**NaLiTe2 (P6_3/mmc): biaxial strain in the (0001) plane required for a target in-plane stress**

The in-plane stress of NaLiTe2 (P6_3/mmc) is to be brought to -0.724 GPa (tolerance 0.090 GPa) by varying the biaxial strain in the (0001) plane. Each run uses PBEsol in VASP 6.6.1. Available settings for the runs: -1.5, -0.75, +0.75 and +1.5 %. No other values can be run.

At -0.75 % the first run gives -0.435 GPa.

The value is too high. More stretching needs more tensile stress, so the search moves to -1.5 %, which gives -0.899 GPa. -1.5 % and -0.75 % are adjacent settings. The target -0.724 GPa lies between their results, but neither is within tolerance. Closest: -1.5 %, with -0.899 GPa. Linear interpolation between the two reaches the target at about -1.22 %.